This search looks for the strain along the line at right angles to a shortest lattice vector under uniaxial stress that gives PbBi2Se4 (single layer) an electron affinity of 5.189 eV, within 0.009 eV. All runs use SCAN in VASP 6.6.1. Calculations can be done for 0, +1, +2 and +3 % and for no other settings.

Run 1, at 0 %: 5.015 eV. Run one was at an extreme setting. The value was below the target. Only one direction is left to search. +1 % was tried next. Result: 5.069 eV.

By a straight line through the last two results, the target lies near +3.2 %. +3 % is the closest setting available. It yields 5.192 eV. This is close enough. The search is complete after three runs.